### Searching over biaxial strain in the (001) plane for a target phonon-limited electron mobility at 300 K normal to the strained plane in CdS (zinc blende)

I looked for the biaxial strain in the (001) plane at which CdS (zinc blende) has a phonon-limited electron mobility at 300 K normal to the strained plane of 394.8 cm²/(V s), allowing 0.7 cm²/(V s) either way, and used PBEsol in Quantum ESPRESSO 7.5 for every run. Mobilities combine HSE06 bands (VASP) with GGA electron–phonon couplings (Quantum ESPRESSO). Runs can be done at -3.6, -2.4, -1.2 and 0 % and at no other setting.

My first run was at 0 %. It gave 385.0 cm²/(V s). The first run, made at the limit of the available settings, produced a value that was too low. All remaining candidates therefore lay on one side of it, and of these I took −2.4 %, which gave 394.5 cm²/(V s). Since this lies within the tolerance, no further runs were needed. The search took two runs in total.